Calculations with r2SCAN+D3(BJ) in VASP are run on one candidate at a time to find which of 12 crystals that contain gold has a density of states near the Fermi level of 0.36 states/eV per atom, within 0.06 states/eV per atom. The calculations start from crystal structures that had previously been relaxed with PBEsol.

The following table lists the candidates together with their mean atomic masses, which were available beforehand.

| candidate | structure | mean atomic mass (u) |
|---|---|---|
| NdAlAu | P6_3/mmc | 122.7 |
| AlAuTe2 | P3m1 | 119.8 |
| NdAuPb | P6_3mc | 182.8 |
| Ag2AuSn | P3m1 | 132.9 |
| In2AuSb2 | P-1 | 134.0 |
| AuBi3 | P4/mmm | 206.0 |
| Au8S | Immm | 178.6 |
| Au8S | F-43m | 178.6 |
| Ag2AuAsCl6 | Fm-3m | 70.0 |
| InAuSn2 | P-3m1 | 137.3 |
| In2Ag3Au | P-6m2 | 125.0 |
| NdAuPb | P6_3/mmc | 182.8 |

For crystals that contain gold, earlier results show that the mean atomic mass and the density of states near the Fermi level mostly rise together, with a higher mean atomic mass usually meaning a higher density of states near the Fermi level. This pattern guided which candidates were tried. Calculating AlAuTe2 first yields a density of states near the Fermi level of 0.22 states/eV per atom. That result is too low, so the next candidate is a crystal with a higher mean atomic mass: In2Ag3Au, whose mean atomic mass is 125.0 u. It gives 0.22 states/eV per atom. The value falls short, so Ag2AuSn is calculated next, as its mean atomic mass of 132.9 u is higher. This gives 0.29 states/eV per atom. The result is too low. A crystal with a higher mean atomic mass is chosen next, namely InAuSn2, with 137.3 u, and the calculation gives 0.33 states/eV per atom. This crystal is the one that was looked for, and the search stopped here.